Our task concerns GaTlTeSe (P3m1). We look for the biaxial strain in the (0001) plane at which its mean nearest-neighbour distance is 2.653 Å, within 0.001 Å. The calculations use PET-OMat-S+D3(BJ) and run in UPET. Only the following settings can be chosen for a run: -3.6, -2.4, -1.2 and 0 %.

At 0 %, the first calculation yields 2.675 Å. The current value is too high. Here the physics helps, since stretching a crystal usually moves its atoms apart. The next setting is therefore -1.2 %. It gives 2.667 Å. Draw a straight line through the last two runs. It reaches the target at about -3.3 %. The nearest available setting is -3.6 %, which gives 2.653 Å. That is what we wanted. The target of 2.653 Å is reached within the tolerance, and the search ends after three runs.